Search among crystals that contain indium for a given minimum direct gap

This search goes through 11 crystals that contain indium, one at a time, until one shows a minimum direct gap of 0.79 eV within 0.06 eV. Method: AM05 in SIESTA. The table gives the mean atomic mass of each candidate, known in advance.

| candidate | mean atomic mass (u) |
|---|---|
| In2O3 (P3_121) | 56 |
| In4AsP3 (P-4m2) | 78 |
| Ga2InN3 (Imm2) | 49 |
| Al4InN5 (R-3m) | 29 |
| AlIn2Sb3 (Imm2) | 104 |
| Al2GaInP4 (P-4m2) | 45 |
| Al2In3P5 (I-4m2) | 55 |
| GaInCu2O4 (P-3m1) | 47 |
| In4AsP3 (Amm2) | 78 |
| InPbI3 (Cmcm) | 141 |
| K2InBiI6 (Fm-3m) | 116 |

The choice follows earlier results for crystals that contain indium: those with a higher mean atomic mass mostly have a smaller minimum direct gap. The search begins with K2InBiI6, whose minimum direct gap is 0.33 eV. That is below the target, so the next candidate should have a lower mean atomic mass: In4AsP3 (P-4m2), whose mean atomic mass is 78 u. It gives 0.38 eV. Since the value is too low, In2O3 is tried next for its lower mean atomic mass of 56 u. It gives 0.34 eV. The result for In2O3 moved away from the target, against the rule of thumb, so the mean atomic mass is not all that counts. The search goes on. To raise the result, the next crystal has a lower mean atomic mass: GaInCu2O4, at 47 u. Its calculation gives 0.89 eV. A linear estimate from the last two results points to a mean atomic mass near 49 u. The closest remaining candidate is Ga2InN3, at 49 u, which gives 0.76 eV. This is the crystal sought, and the search ends.